## A chosen minimum direct gap sought among crystals that contain gallium

Among 15 crystals that contain gallium, one with a minimum direct gap of 4.1 eV, within 0.2 eV, was to be found. Candidates were calculated one at a time with G0W0@PBEsol in VASP. All structures used here had first been relaxed with PBE.

Known values of the mean atomic mass for all candidates are listed below.

```
candidate    structure  mean atomic mass (u)
GaAl3N4           Pmm2                    26
GaN        zinc blende                    42
AlGa3P4           Pmm2                    45
ScGaN2            P3m1                    36
AlGaO3              Cm                    29
GaIn3S6             R3                    61
GaAlAs2           P3m1                    62
Sc2GaInO6        P-3m1                    37
AlGa2N3          P-3m1                    35
YScGaN3           P3m1                    41
GaAlN2          Pmn2_1                    31
Al2GaInO6           Cm                    33
Ga3InN4           P3m1                    48
ScAlGaN3          Imm2                    31
GaInN2           P-4m2                    53
```

The candidates were chosen with the help of earlier results for crystals that contain gallium, in which a higher mean atomic mass mostly goes together with a smaller minimum direct gap. First, ScGaN2 was calculated, with a result of 3.0 eV. Too low, so the search moved to a lower mean atomic mass, choosing GaAl3N4 at 26 u. It gave 4.7 eV. To bring the result down, GaAlN2 was taken next, as its mean atomic mass of 31 u is higher. It gave 4.1 eV. The tolerance is met, so this is the crystal that was being looked for.